**Search for a specified formation energy in crystals of space group I-4m2**

The aim is to find, among 10 crystals of space group I-4m2, one whose formation energy equals -0.41 eV/atom within 0.10 eV/atom. Candidates are calculated one at a time with LDA, using VASP. For each candidate, the mean nearest-neighbour distance from earlier calculations is given below.

```
candidate    mean nearest-neighbour distance (Å)
Mg2CdHg2Te5                                2.774
TiSnO4                                     1.970
GaGeSbTe4                                  2.872
Cd3Te2Se                                   2.704
YNbSiGeS8                                  2.241
Mg2CdHg2S5                                 2.467
CaMoTe2Cl                                  2.615
GeBi2Te2Se2                                2.861
Mg2CdHg2Se5                                2.583
TaAlO4                                     1.919
```

Among crystals of space group I-4m2, a larger mean nearest-neighbour distance mostly goes with a higher formation energy, according to earlier results. The search uses this trend. We start with CaMoTe2Cl, which gives -0.65 eV/atom. Being below the target, the result calls for a larger mean nearest-neighbour distance. The next candidate, Mg2CdHg2Te5 at 2.774 Å, gives -0.45 eV/atom. The search is thus complete after two runs, with this crystal as the result.